Search over strain along [0001] under uniaxial stress for a target density of BeO (wurtzite)

This search looks for the strain along [0001] under uniaxial stress at which BeO (wurtzite) reaches a density of 2.913 g/cm³, within 0.006 g/cm³. I ran the calculations with SevenNet-l3i5 in SevenNet 0.13.0. Only the settings -3, -1.5, 0, +1.5 and +3 % are open to me for calculations.

I began with a run at 0 %, which gave 2.973 g/cm³.

The last value was too high. Because stretching a crystal usually lowers its density, I chose +1.5 % for the next run, and it gave 2.943 g/cm³.

A straight line through the last two runs reaches the target at about +3.0 %. The nearest available setting is +3 %, which gave 2.912 g/cm³.

The result lies within the tolerance of the target, so no further runs are needed.